Target: an ionisation energy of 5.41 eV, within 0.10 eV. Candidates: 12 films that contain silicon. Method: PBE in VASP, one candidate at a time.

Earlier calculations give the mean nearest-neighbour distance of every candidate. The values are listed below.

<table>
<tr><th>candidate</th><th>crystal structure</th><th>film</th><th>mean nearest-neighbour distance (Å)</th></tr>
<tr><td>Mg2Si(110)</td><td>antifluorite</td><td>9.0 Å</td><td>2.7085</td></tr>
<tr><td>TiSiC2(11-20)</td><td>P3m1</td><td>6.4 Å</td><td>1.8842</td></tr>
<tr><td>Si3GeSnC3(11-20)</td><td>P3m1</td><td>8.5 Å</td><td>1.9570</td></tr>
<tr><td>SnSiO4(110)</td><td>I4_1/amd</td><td>4.6 Å</td><td>1.7502</td></tr>
<tr><td>SiO2(100)</td><td>Pna2_1</td><td>5.1 Å</td><td>1.6299</td></tr>
<tr><td>Al2Ga2SiO8(001)</td><td>C2/m</td><td>7.5 Å</td><td>1.8138</td></tr>
<tr><td>SiSnC2(110)</td><td>I-42d</td><td>8.4 Å</td><td>1.9308</td></tr>
<tr><td>Y2Si2O7(110)</td><td>C2/m</td><td>5.4 Å</td><td>1.7456</td></tr>
<tr><td>SiSnSO3(100)</td><td>–</td><td>9 Å, S at the surface</td><td>1.8982</td></tr>
<tr><td>Sc2TiSiO7(010)</td><td>Cm</td><td>4.4 Å</td><td>1.7835</td></tr>
<tr><td>ZnSiN2(11-20)</td><td>R-3m</td><td>5.7 Å</td><td>1.8375</td></tr>
<tr><td>Si2GeSnC2(010)</td><td>Cm</td><td>3.5 Å</td><td>1.9366</td></tr>
</table>

In earlier results for films that contain silicon, the mean nearest-neighbour distance and the ionisation energy mostly move in opposite directions. A larger mean nearest-neighbour distance points to a lower ionisation energy. This guides the search.

First candidate: Si2GeSnC2(010). Result: 4.97 eV.

Below the target, so we move to a smaller mean nearest-neighbour distance. TiSiC2(11-20) has 1.8842 Å and gives 4.51 eV.

Against the rule of thumb, TiSiC2(11-20) moved away from the target. Other factors than mean nearest-neighbour distance matter too. We go on. Since the last result was too low, a candidate with a smaller mean nearest-neighbour distance was taken. For SnSiO4(110) (1.7502 Å), 7.89 eV was obtained.

The last two results give a linear estimate: a mean nearest-neighbour distance of about 1.8485 Å. Of the candidates left, ZnSiN2(11-20) is closest, at 1.8375 Å. It gives 5.39 eV.

This is the crystal the search looked for.